The task is to pick, from 13 crystals that contain tantalum, a crystal whose formation energy is −2.941 eV/atom, within 0.100 eV/atom. The formation energy is computed with PBEsol in VASP, one candidate after another.

The mean nearest-neighbour distance values below come from earlier calculations, one for each candidate.

```
candidate          mean nearest-neighbour distance (Å)
TaAlNi (Cmmm)                                     2.67
TaWMo2P4 (Pmm2)                                   2.45
Ta2CrCN2 (Imm2)                                   2.09
KLi4TaO5 (P-1)                                    1.99
Ta2AlRu (I4/mmm)                                  2.73
TaNbAl2O8 (C2)                                    1.85
Ta5Mo3N8 (Amm2)                                   2.18
KLaTa2O6 (P4/mmm)                                 2.16
Hf2TaNbN4 (P3m1)                                  2.20
Zr2TaMoB8 (Pmmm)                                  2.02
Sr2YTaO6 (Amm2)                                   2.08
NaTaS3 (R3c)                                      2.41
Ta3NbC4 (Cmmm)                                    2.22
```

To choose the next candidate, it helps that for crystals that contain tantalum a larger mean nearest-neighbour distance has mostly gone with a higher formation energy in earlier results.

The first candidate is TaAlNi, with a formation energy of −0.251 eV/atom.

Since the result is too high, I moved to a crystal with a smaller mean nearest-neighbour distance, namely Zr2TaMoB8 (2.02 Å), which gives −0.811 eV/atom.

This is too high. Going to a smaller mean nearest-neighbour distance leads to TaNbAl2O8, at 1.85 Å, which gives −2.942 eV/atom.

So this is the one, and the search ends after three runs.